**Adjusting biaxial strain in the (001) plane to reach a chosen strain normal to the plane for Li6WSiTe8 (P-42m)**

For Li6WSiTe8 (P-42m), at which biaxial strain in the (001) plane does the strain normal to the plane come to -0.212 % within 0.040 %? This is settled by PBE calculations in the unnamed code. Only -1.6, -0.8, +0.8 and +1.6 % are on offer as run settings.

We begin at +1.6 %, which gives -0.429 %.

Current result too low. Physically, a crystal that is stretched in a plane usually gets thinner across it. That points towards +0.8 %, which returns -0.207 %.

This meets the target of -0.212 % to within the tolerance, and the search ends.